# HfTi6C2N5 (R3m): mean nearest-neighbour distance as a function of biaxial strain in the (0001) plane

Which biaxial strain in the (0001) plane gives HfTi6C2N5 (R3m) a mean nearest-neighbour distance of 2.128 Å? The tolerance is 0.002 Å. Runs with MACE-MPA-0 in MACE 0.3.16 settle this. Runs are available only at the following settings: -3.6, -2.4, -1.2 and 0 %.

Starting at 0 % gives a value of 2.135 Å. The result up to now is too high. The relevant fact is that stretching a crystal usually moves its atoms apart. This points toward -1.2 %. At -1.2 % the value is 2.124 Å. No available setting meets the target of 2.128 Å. The two neighbouring settings -1.2 % and 0 % bracket it. Both results fall outside the tolerance. The nearest is -1.2 %, which gives 2.124 Å. Linear interpolation puts the target near -0.8 %.